# The maximum zone-centre phonon frequency without LO shift of crystals that contain lead and a search for a set value

Which of 10 crystals that contain lead has a maximum zone-centre phonon frequency without LO shift of 735 cm⁻¹, within 20 cm⁻¹? The maximum zone-centre phonon frequency without LO shift is calculated with PET-OMAD-S in UPET 0.3.1, one candidate at a time.

Table: volume per atom for each candidate, taken from earlier calculations.

| candidate | volume per atom (Å³) |
|---|---|
| Au2Pb (cubic Laves) | 20.913 |
| SnPbSe2 (R-3m) | 27.383 |
| Si4Ge3Pb2C3 (P3m1) | 18.187 |
| MgSn2Pb3Te6 (C2/m) | 31.346 |
| Si3Ge3Pb2 (Cm) | 25.366 |
| CdPb2Se3 (P-3m1) | 26.240 |
| InAg6Pb (P4/mmm) | 18.531 |
| SnPbS4 (I-4) | 27.529 |
| SiPbC2 (P-4m2) | 13.761 |
| Cd2Pb3Te5 (C2/m) | 30.628 |

For crystals that contain lead, earlier results link volume per atom and maximum zone-centre phonon frequency without LO shift: where the volume per atom is larger, the maximum zone-centre phonon frequency without LO shift is mostly lower. This trend guides the choice. First comes CdPb2Se3, whose maximum zone-centre phonon frequency without LO shift is 143 cm⁻¹. The result is too low. With a smaller volume per atom of 18.187 Å³, Si4Ge3Pb2C3 is next and gives 737 cm⁻¹. That meets the tolerance. The search ends here after two runs.